At which pressure does the band gap of Ba2TaSbO6 (Fm-3m) come to 1.4 eV, within 0.1 eV? We determine this with PBE in CP2K. The calculations start from crystal structures relaxed with LDA. Only the settings 0, 2.5, 5 and 10 GPa are open to calculation.

A first calculation at 0 GPa gives 1.8 eV.

A first result above the target at the outermost setting leaves only one direction open. The search therefore turns to 2.5 GPa and finds 1.7 eV.

A linear estimate from the last two runs places the target near 10.0 GPa. We run at 10 GPa, the closest setting available, and obtain 1.4 eV.

This is close enough to the target of 1.4 eV, which ends the search after three runs.